Calculations with PBE in SIESTA 5.4.2 were used to find the shear strain between [110] and [001] at which AlP (zinc blende) attains a minimum direct gap of 3.022 eV, within 0.010 eV. The settings available for the runs are limited to 0, +1.12, +2.25 and +3.38 %.

A first run was made at +2.25 % and gave 3.110 eV.
The result exceeds the target. Since one run cannot indicate the direction, a further run was made at +1.12 %, which yielded 3.185 eV.
A linear estimate from the last two runs places the target near +3.6 %. The run was made at +3.38 %, the closest setting available, and gave 3.017 eV.
As this falls within the tolerance, no further settings were examined.